We search 12 crystals that contain bismuth for a maximum zone-centre phonon frequency without LO shift of 146.47 cm⁻¹, allowing 20.00 cm⁻¹. The candidates are calculated one after another with PBEsol, using Quantum ESPRESSO 7.5.

For all candidates, the mean atomic mass is known in advance:

```
candidate                  mean atomic mass (u)
AgBiO2 (P6_3/mmc)                         87.21
NaTi2BiO6 (P4mm)                          42.37
ScInBi2O6 (R-3)                           67.37
RbBiO3 (cubic perovskite)                 68.49
Al2BiAs (R3m)                             84.47
Bi4Te2Se (R-3m)                          167.16
Li2NbBiO6 (R-3)                           41.18
Mg3BiH3 (Pm-3m)                           40.70
BiSbO4 (C2/c)                             65.79
CoBi (NiAs type)                         133.96
CaTlBi (half-Heusler)                    151.15
CaHgBi (half-Heusler)                    149.88
```

For crystals that contain bismuth, earlier results show that mean atomic mass and maximum zone-centre phonon frequency without LO shift mostly move in opposite directions: a higher mean atomic mass usually means a lower maximum zone-centre phonon frequency without LO shift. The choice follows from this.

1. First, NaTi2BiO6 is calculated. The result is 792.24 cm⁻¹.
2. Too high. A higher mean atomic mass should help, so the next candidate is Bi4Te2Se, with a mean atomic mass of 167.16 u. It gives 138.98 cm⁻¹.

Its value matches the target of 146.47 cm⁻¹ within the tolerance, and the search stops after two runs.